Selection of a crystal with a target effective hole mass from crystals of four elements

Calculations with r2SCAN in VASP are used to identify which of 11 crystals of four elements has an effective hole mass of 1.834 mₑ, within 0.060 mₑ. The candidates are treated one at a time. The following table lists the minimum direct gap of the candidates, taken from earlier calculations.

```
candidate            minimum direct gap (eV)
MgZn2CdS4 (P3m1)                        2.19
Na2AgSbBr6 (Fm-3m)                      2.20
ZrIn2SnO6 (R32)                         1.80
KTeCN (Pbcm)                            3.27
Sc2InBN4 (P3m1)                         1.25
Al2GaIn2As5 (R3m)                       0.61
YSc2GaN4 (Cmmm)                         0.90
TiPt2SnS8 (C2/m)                        0.97
LaYNb2O8 (P2)                           4.06
CuAgSb2Se4 (Pmn2_1)                     0.77
Zr2HfSiO8 (Immm)                        3.06
```

The choice is guided by earlier results for crystals of four elements, in which those with a larger minimum direct gap mostly also have a larger effective hole mass. For YSc2GaN4, the first candidate, the calculated effective hole mass is 0.401 mₑ. This is too low, so a crystal with a larger minimum direct gap is taken next: KTeCN, whose minimum direct gap is 3.27 eV. It gives 1.796 mₑ. This crystal is the one looked for, and no further candidates need to be examined.